In this exercise, the mean nearest-neighbour distance of 13 crystals that contain germanium is calculated one candidate at a time, using LDA in VASP 6.6.1, until one comes within 0.03 Å of 2.58 Å.

The mean atomic mass needs no calculation, as it is known for all candidates. It is shown in the table below.

| candidate | structure | mean atomic mass (u) |
|---|---|---|
| Co2SiGe | P4/mmm | 54.6 |
| In2Ge2O7 | C2/m | 44.3 |
| TiSi3Ge4 | P-43m | 52.8 |
| Si5GePb2 | Cmm2 | 78.4 |
| GePb | zinc blende | 139.9 |
| Sc2GeTe2Se2 | I-4m2 | 82.2 |
| Ba2GeO4 | I4/mmm | 58.8 |
| MgGeN2 | R3m | 31.2 |
| GeSb4Te7 | P-3m1 | 121.1 |
| CoNiSiGe | Pmc2_1 | 54.6 |
| SiGe5Sn2 | Ama2 | 78.6 |
| Zn2GeSe2S2 | P-42m | 60.8 |
| Pt2Ru2Si3Ge | Pm | 93.6 |

To guide the choice, we rely on earlier results for crystals that contain germanium: where the mean atomic mass is higher, the mean nearest-neighbour distance is mostly larger as well.

For Zn2GeSe2S2, the first candidate, the calculated mean nearest-neighbour distance is 2.30 Å. To bring the value up, we pick a crystal with a higher mean atomic mass: Sc2GeTe2Se2, at 82.2 u. This gives 2.73 Å. A straight line through the last two results puts the target at a mean atomic mass of about 74.7 u. Of the remaining candidates, Si5GePb2 comes nearest (78.4 u), and it gives 2.45 Å. Since the value is too low, we try SiGe5Sn2, whose mean atomic mass is higher at 78.6 u. The result is 2.47 Å. After four runs, the search stops without a match. Judging by the results so far and the rule that guided the search, the crystal we want should have a mean atomic mass between 78.6 u and 82.2 u, but none of the untried candidates falls in that range. The closest result was that of SiGe5Sn2, at 2.47 Å.